The search covers 15 crystals that contain hafnium and looks for a Young's modulus of 236 GPa ± 10 GPa. Each candidate gets its own PET-OMat-S calculation in UPET.

Each candidate already has a calculated formation energy. The values are these:

\begin{tabular}{lr}
\hline
candidate & formation energy (eV/atom) \\
\hline
CaHfCu10 (P6/mmm) & -0.0579 \\
Hf3Zn2Ga3Co (P-6) & -0.3622 \\
ScHf3Ti4Si8 (Pm) & -0.7742 \\
Hf2V4C5 (R-3m) & -0.5690 \\
Zr2HfNbSi4 (Pm) & -0.8187 \\
HfNi3Si3Ge (Pm) & -0.3924 \\
Hf3VB4 (Pm) & -0.7022 \\
Zr3Hf2N5 (C2/m) & -1.8218 \\
HfTi2N3 (C2/c) & -1.7783 \\
Li2HfCoP2 (P-4m2) & -0.6947 \\
Hf5P4C (I4/m) & -1.1525 \\
Hf3TiZnAu (Cm) & -0.2989 \\
Zr4HfTi2WN8 (I4/mmm) & -1.5415 \\
Hf2CoPt3Si4 (Cm) & -0.7580 \\
HfMo2N3 (C2/m) & -0.7879 \\
\hline
\end{tabular}

In crystals that contain hafnium, a higher formation energy usually comes with a lower Young's modulus, according to earlier results. The search relies on this. The search begins with HfNi3Si3Ge, whose Young's modulus is 131 GPa. Since the value is too low, we choose HfMo2N3, whose formation energy is lower at -0.7879 eV/atom. Its result is 439 GPa. A linear estimate points to a formation energy of roughly -0.5272 eV/atom. The closest remaining candidate is Hf2V4C5, with -0.5690 eV/atom. It yields 242 GPa. This is the crystal sought. The search takes three runs in all.